I searched for the pressure at which the calculated maximum zone-centre phonon frequency without LO shift of ZnCdSeS (P3m1) equals 306.5 cm⁻¹ within 2.0 cm⁻¹. All runs used LDA in CP2K. I could run the calculations only at the following settings: 0, 2, 4 and 6 GPa.

I began at 0 GPa, which gave 283.9 cm⁻¹. Since the first result, taken at the outermost setting, was too low, only one direction was left to explore. The next run used 2 GPa and returned 296.2 cm⁻¹. According to a linear estimate, the target lies at about 3.7 GPa. The run at 4 GPa, as close to this as the settings allow, gave 307.3 cm⁻¹. The result meets the target of 306.5 cm⁻¹ within the tolerance, which ended the search after three runs.